### Adjusting pressure to reach a target band gap in NaLiBrCl (R3m)

At which pressure does the band gap of NaLiBrCl (R3m) reach 5.65 eV, within 0.01 eV? We answer this with calculations using HSE06@PBE in GPAW 26.7.0. The structures used here are not relaxed with the same method. They were relaxed earlier with PBE. The available settings are 0, 0.5, 1 and 1.5 GPa. Values between them cannot be run.

The first setting tried is 1.5 GPa, which gives 5.77 eV. The result of the first run, made at the edge of the range of settings, was above the target. This leaves settings on one side only. Of these, 1 GPa is run next, with the result 5.71 eV.

The linear estimate from the last two runs is about 0.50 GPa. At 0.5 GPa, the nearest available setting, the result is 5.65 eV. The target is reached at 0.5 GPa, where the result is 5.65 eV. This required three runs.

Here are all the runs from the steps above, in the order in which they were made.

| pressure (GPa) | band gap (eV) |
|---|---|
| 1.5 | 5.77 |
| 1 | 5.71 |
| 0.5 | 5.65 |